What biaxial strain in the (0001) plane gives Li6BiP (P-6m2) the band gap we want?

The aim is to find the biaxial strain in the (0001) plane that gives Li6BiP (P-6m2) a band gap of 1.375 eV, within 0.010 eV. This is worked out with a series of calculations using PBE0 in VASP. The structures themselves were not relaxed in these calculations. That step had been done earlier with PBE. Runs are possible at -1.5, -0.75, 0, +0.75 and +1.5 %, and at no other settings.

The search opens at 0 %, with a result of 1.324 eV. That is too low, and a single run does not show which way to go, so the next run is at -0.75 %. It gives 1.268 eV. A straight line through the last two runs reaches the target at about +0.68 %. The nearest available setting is +0.75 %, which gives 1.377 eV. That is within the tolerance, so the search ends here after three runs.